Here we search for the biaxial strain in the (001) plane that brings the volume per atom of SiO2 (I4/mmm) to 16.854 Å³ within 0.010 Å³, using non-SCC DFTB in DFTB+. Keep in mind that runs are possible only at 0, +0.5, +1 and +1.5 %.

The starting run at 0 % comes out at 16.682 Å³. So far the result is too low. We know that stretching a crystal usually gives it more volume, and this tells us which side to move to. The next setting is +1 %, and it gives 16.858 Å³. Since this lies within the tolerance, we stop here.